We look for the shear strain between [110] and [001] that brings the minimum direct gap of SiC (zinc blende) to 5.442 eV (tolerance 0.009 eV), using TASK in GPAW. The geometries are those relaxed beforehand with r2SCAN. Runs are possible only at 0, +0.75, +1.5 and +2.25 %.

A run at 0 % opens the search with 5.554 eV. The opening run takes an extreme setting. Its value comes out too high, so only the settings on one side stay in play. Next is +1.5 %, which gives 5.442 eV. The result is close enough to the target of 5.442 eV. The search stops here.